**Searching among crystals that contain gallium for a target Debye temperature**

We search 14 crystals that contain gallium for one with a Debye temperature of 291 K to within 10 K. Candidates are calculated one after another using PET-MAD-S 1.6 in UPET 0.3.1. Each candidate's mean atomic mass is available beforehand and is shown below.

\begin{tabular}{lrr}
\hline
candidate & structure & mean atomic mass (u) \\
\hline
Al2Ga3Sb2As3 & Imm2 & 73.14 \\
Al8GaInP10 & Cm & 35.51 \\
Ga2In2SbAs2P & Pm & 83.96 \\
Al2Ga2InAs5 & R3m & 68.28 \\
GaInB2Sb4 & Cm & 86.65 \\
AlGaBiN & Pmm2 & 79.92 \\
AlGaInBSb4 & Cm & 88.67 \\
Ga2Pd & I4/mcm & 81.96 \\
V2GaInO8 & P-1 & 34.53 \\
TiGa6W & C2/m & 81.26 \\
YAl4GaN6 & Cm & 29.22 \\
Ga2In2SbAsP2 & P3m1 & 78.46 \\
Ga2InB3As2P4 & P1 & 46.70 \\
GaInAsN & R3m & 68.37 \\
\hline
\end{tabular}

For crystals that contain gallium, earlier results indicate that the Debye temperature is mostly lower when the mean atomic mass is higher. The search makes use of this.

1. Starting with TiGa6W, we obtain a Debye temperature of 372 K.
2. Since the result is too high, the next candidate should have a higher mean atomic mass. We choose AlGaInBSb4, with 88.67 u, and obtain 264 K.
3. A straight line through the last two results puts the target at a mean atomic mass of about 86.82 u. Of the crystals left, GaInB2Sb4 comes nearest, with 86.65 u, and gives 285 K.

No further crystals need to be examined, since this one meets the target within the tolerance.